The aim is the strain along [100] under uniaxial stress at which the volume per atom of In2PN (Pmc2_1) comes to 20.00 Å³, within 0.02 Å³. The runs use PBEsol in the unnamed code. Calculations are available only at -2, -1, 0, +1 and +2 %.

At 0 %, the first run yields 19.93 Å³. The value so far is too low. Since stretching a crystal usually gives it more volume, the next run uses +2 %, which gives 20.09 Å³.

By a linear estimate the target lies at about +0.9 %. The run at +1 %, the nearest setting, gives 20.01 Å³. This is within the tolerance, so the search ends.